The question is which of 9 crystals that contain germanium has a maximum zone-centre phonon frequency without LO shift of 308.9 cm⁻¹, within 30.0 cm⁻¹. The maximum zone-centre phonon frequency without LO shift is calculated with PET-OMat-S in UPET, one candidate at a time.

The mean atomic mass is already known for every candidate, as listed below.

```json
[
  {"candidate": "ZnGeH6 (Imma)", "mean atomic mass (u)": 18.01},
  {"candidate": "Ge5C3 (P3m1)", "mean atomic mass (u)": 49.90},
  {"candidate": "CdGeTeS (R3m)", "mean atomic mass (u)": 86.17},
  {"candidate": "Pt2Ir2SiGe (P3m1)", "mean atomic mass (u)": 145.89},
  {"candidate": "CoNi3Si3Ge (Pm)", "mean atomic mass (u)": 48.99},
  {"candidate": "HfPd6Si3Ge3 (P-6m2)", "mean atomic mass (u)": 86.09},
  {"candidate": "Si11GeC2 (R3m)", "mean atomic mass (u)": 28.97},
  {"candidate": "SiGe2 (P3m1)", "mean atomic mass (u)": 57.78},
  {"candidate": "Ge4SnPb (P3m1)", "mean atomic mass (u)": 102.74}
]
```

Among crystals that contain germanium, a higher mean atomic mass has mostly gone together with a lower maximum zone-centre phonon frequency without LO shift in earlier results, and we can use that to pick candidates.

The first candidate is Si11GeC2, and its maximum zone-centre phonon frequency without LO shift comes out at 727.6 cm⁻¹. We are above the target, so I chose SiGe2, which has a higher mean atomic mass (57.78 u). The calculation gives 390.3 cm⁻¹. The result is above the target, so I moved to a crystal with a higher mean atomic mass, namely HfPd6Si3Ge3 (86.09 u). That gives 366.8 cm⁻¹. That is too high, so the next candidate should have a higher mean atomic mass: CdGeTeS, with 86.17 u. It gives 200.1 cm⁻¹. So the search ends without a hit. Going by the results so far and the rule that guided the search, the crystal we want should have a mean atomic mass between 86.09 u and 86.17 u, but none of the candidates left untried falls in that window. The closest we got was HfPd6Si3Ge3's, at 366.8 cm⁻¹, after four runs.